Sought: the share of Ni replaced by Pt that gives ScNi (CsCl type) a lattice parameter c of 5.4473 Å ± 0.0200 Å. Method: PBEsol. Program: VASP 6.6.1. Calculations are available only at 0, 33.3, 66.7 and 100 %.

An initial calculation at 66.7 % gives 5.5971 Å. The value exceeds the target. One run does not show which way to go, so the next is at 100 %, giving 5.6491 Å. Wrong direction. Reversing to 0 % yields 5.4088 Å. Since the results at 0 % and 66.7 % bracket the target, 33.3 % is tried next and gives 5.5130 Å. The target 5.4473 Å lies between the results for 0 % and 33.3 %, which are adjacent settings. Neither is within the tolerance. Of the two, 0 % is closer (5.4088 Å). A straight line between them gives about 12 % for the target.